The question here is which share of As replaced by Sb gives Cs2MgAsI (Ima2) a lattice parameter a of 10.4367 Å, to within 0.0100 Å. Calculations with LDA, run in VASP 6.6.1, are used to answer it. Calculations are available only at the following settings: 0, 25, 50, 75 and 100 %.

Starting at 50 %, the result is 10.5434 Å. The value is too high so far. To learn how it responds, the next run is at 0 %, giving 10.4119 Å. The target is enclosed by the runs at 0 % and 50 %. A run at 25 %, inside that range, gives 10.4704 Å. The target of 10.4367 Å lies between the results for 0 % and 25 %, which are neighbouring settings, but neither result is within the tolerance. The closest is 0 %, with 10.4119 Å. A straight line between the two results reaches the target at about 11 %.